### Setting the Young's modulus of SiGe (zinc blende) by variation of share of Si replaced by Sn

Task: find the share of Si replaced by Sn at which SiGe (zinc blende) has a Young's modulus of 151 GPa (tolerance 3 GPa). Calculations are run with r2SCAN in the unnamed plane-wave code. No settings other than 0, 25, 50, 75 and 100 % can be run.

Run 1, at 100 %: 89 GPa.

The first run was made at an end of the available range and gave a value that was too low, so only settings on one side remain. 75 % was run next and gave 100 GPa.

Right direction, too short a step. A run further on, at 50 %, gives 114 GPa.

Further in the same direction, at 25 %, a value of 131 GPa is found.

Not far enough yet. The next run is at 0 %: 153 GPa.

This falls within the tolerance, so no further settings were tried.

The interpolated setting for 151 GPa is about 2.3 %.